**Solution: choosing the biaxial strain in the (100) plane that gives Al2GaIn2P5 (Cm) its wanted volume per atom**

Problem: at which biaxial strain in the (100) plane does the volume per atom of Al2GaIn2P5 (Cm) reach 22.442 Å³, within 0.030 Å³? Calculations with PBEsol in VASP answer this. At settings other than 0, +0.75, +1.5 and +2.25 %, no runs are possible.

Starting at +1.5 %, the result is 22.647 Å³. Next step: 0 %, chosen because the value is too high and stretching a crystal usually gives it more volume. This run gives 22.214 Å³. The straight line through the last two points meets the target near +0.79 %. Next, then, is +0.75 %, with 22.429 Å³. The search therefore ends here, after three runs, with a result close enough to 22.442 Å³.